The question is which of 12 crystals of three elements reaches a transverse speed of sound of 1.696 km/s, to within 0.100 km/s. Each candidate is calculated separately with SevenNet-0, using SevenNet. Each candidate's volume per atom is known from earlier calculations. The values are:

```json
[
  {"candidate": "Zr3HfO8", "structure": "P2", "volume per atom (Å³)": 12.8},
  {"candidate": "Cu5Au5Sn2", "structure": "P2_1", "volume per atom (Å³)": 16.4},
  {"candidate": "ScTaCo2", "structure": "P4/mmm", "volume per atom (Å³)": 14.9},
  {"candidate": "NiAg2Pt", "structure": "P3m1", "volume per atom (Å³)": 15.6},
  {"candidate": "MgMnO3", "structure": "R-3", "volume per atom (Å³)": 10.1},
  {"candidate": "YGaN2", "structure": "P-4m2", "volume per atom (Å³)": 15.2},
  {"candidate": "HfGeO4", "structure": "P-42_1m", "volume per atom (Å³)": 11.2},
  {"candidate": "Rb2Cu3S4", "structure": "Fmmm", "volume per atom (Å³)": 24.0},
  {"candidate": "Y3AlO6", "structure": "R3", "volume per atom (Å³)": 13.1},
  {"candidate": "LuTaO4", "structure": "Cmmm", "volume per atom (Å³)": 13.0},
  {"candidate": "AlCuAg", "structure": "P3m1", "volume per atom (Å³)": 15.2},
  {"candidate": "SrCa4O5", "structure": "C2/m", "volume per atom (Å³)": 14.8}
]
```

The choice is guided by earlier results for crystals of three elements. In these, the crystals with a larger volume per atom mostly have a lower transverse speed of sound. Starting with HfGeO4, we obtain 3.593 km/s. To lower the result, we choose a larger volume per atom. The candidate Cu5Au5Sn2 (16.4 Å³) gives 0.860 km/s. Linear estimate from the last two results: volume per atom about 14.8 Å³. The nearest remaining candidate, SrCa4O5 at 14.8 Å³, gives 4.181 km/s. From the last two results, a straight line points to a volume per atom near 16.0 Å³. NiAg2Pt is nearest among those left, with 15.6 Å³, and gives 1.677 km/s. This result is within the tolerance, so this is the crystal being sought.